We look among 9 crystals that contain gallium for a shear modulus of 30 GPa within 2 GPa, calculating one candidate after another with PBE in VASP.

The table lists the mean nearest-neighbour distance of every candidate, as known from earlier calculations.

<table>
<tr><th>candidate</th><th>structure</th><th>mean nearest-neighbour distance (Å)</th></tr>
<tr><td>Al2Ga2SbAs2P</td><td>Amm2</td><td>2.464</td></tr>
<tr><td>ScGa2InO6</td><td>P-3m1</td><td>2.005</td></tr>
<tr><td>Ga2In3AsP4</td><td>R3m</td><td>2.489</td></tr>
<tr><td>Sc2GaInN4</td><td>I4/mmm</td><td>2.210</td></tr>
<tr><td>GaAs</td><td>rock salt</td><td>2.697</td></tr>
<tr><td>Al3Ga2Sb2As3</td><td>Cm</td><td>2.521</td></tr>
<tr><td>LiGaC</td><td>P6_3/mmc</td><td>2.218</td></tr>
<tr><td>LiMg2Ga</td><td>Heusler</td><td>2.890</td></tr>
<tr><td>GaCd3N</td><td>Pm-3m</td><td>2.519</td></tr>
</table>

Among crystals that contain gallium, a larger mean nearest-neighbour distance has mostly gone with a lower shear modulus in earlier results, and the choice follows this.

1. The first candidate is Al2Ga2SbAs2P, with a shear modulus of 38 GPa.
2. Too high. Next is Al3Ga2Sb2As3, whose mean nearest-neighbour distance is larger (2.521 Å). Result: 34 GPa.
3. To come down, the search turns to a larger mean nearest-neighbour distance: GaAs (mean nearest-neighbour distance 2.697 Å) yields 22 GPa.

After three runs, the search ends without a match for 30 GPa. By the results and the guiding rule, the mean nearest-neighbour distance should fall between 2.521 Å and 2.697 Å. No untried candidate has a mean nearest-neighbour distance there. The nearest result was that of Al3Ga2Sb2As3, at 34 GPa.